A value of the shear strain between [0001] and [11-20] is looked for at which the mean nearest-neighbour distance of Co4Si3Ge (R3) lies within 0.0007 Å of 2.3082 Å. The calculations are done in CP2K 2026.2 with rev-vdW-DF2. For this question, the settings at which runs can be carried out are 0, +1.2, +2.4 and +3.6 %, and no others.

At 0 %, the first run gives 2.3229 Å. A value that is too high was found at the first setting, which lies at the edge of the available range. All remaining candidates are on one side of it. +2.4 % is therefore chosen, and the result is 2.3150 Å. A linear estimate from the last two runs puts the target at about +4.5 %. Since the nearest setting that can be used is +3.6 %, the next run is made there. It gives 2.3083 Å. The difference from the target, 2.3082 Å, is now within the tolerance, so the search can be ended.